# Steering the minimum optical phonon frequency of CsKCl2 (R-3m) with the pressure

At what pressure does the minimum optical phonon frequency of CsKCl2 (R-3m) reach 85.5 cm⁻¹, within 2.0 cm⁻¹? Calculations with PBEsol in VASP 6.6.1 answer the question. Runs were possible at a fixed set of values, namely 0, 2, 4 and 6 GPa.

The search begins at 0 GPa, which gives 69.0 cm⁻¹. The first result, from an end of the range, was too low. All remaining settings lie on one side of it. The next choice is 2 GPa. That run returns 81.7 cm⁻¹. Right direction, not far enough. The search continues at 4 GPa, which yields 91.4 cm⁻¹. The target of 85.5 cm⁻¹ sits between two neighbouring settings, 2 GPa and 4 GPa. Both results stay outside the tolerance. So the search ends without a hit. The closest result belongs to 2 GPa: 81.7 cm⁻¹. A straight line between the two points meets the target at about 2.8 GPa.